Among 12 crystals that contain titanium, one was sought with a formation energy of −2.8154 eV/atom, within 0.0900 eV/atom. The MACE-MPA-0 calculations, run in MACE, took one candidate at a time. Previous calculations supplied the starting point, namely the mean nearest-neighbour distance of each candidate, listed here.

<table>
<tr><th>candidate</th><th>structure</th><th>mean nearest-neighbour distance (Å)</th></tr>
<tr><td>ZrHfTi2Si4</td><td>Pmm2</td><td>2.630</td></tr>
<tr><td>Hf2TiNb3N6</td><td>P3m1</td><td>2.194</td></tr>
<tr><td>HfTi</td><td>C2</td><td>2.958</td></tr>
<tr><td>LaTiNO2</td><td>I2_12_12_1</td><td>2.089</td></tr>
<tr><td>TiVC2</td><td>R-3m</td><td>2.104</td></tr>
<tr><td>HfTi4V2N7</td><td>R3m</td><td>2.107</td></tr>
<tr><td>CaTiSeO2</td><td>P3m1</td><td>2.173</td></tr>
<tr><td>ZrTi2Si3O12</td><td>P1</td><td>1.692</td></tr>
<tr><td>ZrTiSi2Ge2</td><td>C2</td><td>2.656</td></tr>
<tr><td>TiWCN</td><td>P4/mmm</td><td>2.145</td></tr>
<tr><td>TiSi</td><td>Cmmm</td><td>2.607</td></tr>
<tr><td>Zr3TiN4</td><td>I4/mmm</td><td>2.245</td></tr>
</table>

Previous calculations on crystals that contain titanium had shown a tendency for the formation energy to be higher when the mean nearest-neighbour distance was larger. That tendency guided which candidate came next.

The search began with Zr3TiN4, which gave −1.7034 eV/atom.

With the result too high, the next pick was ZrTi2Si3O12, whose mean nearest-neighbour distance was smaller at 1.692 Å. It gave −3.0624 eV/atom.

That was too low, so the next candidate had a larger mean nearest-neighbour distance: TiVC2, with 2.104 Å. It gave −0.7052 eV/atom.

That was too high, so the next candidate had a smaller mean nearest-neighbour distance: LaTiNO2, with 2.089 Å. It gave −2.8297 eV/atom.

This crystal met the target, and the search ended there.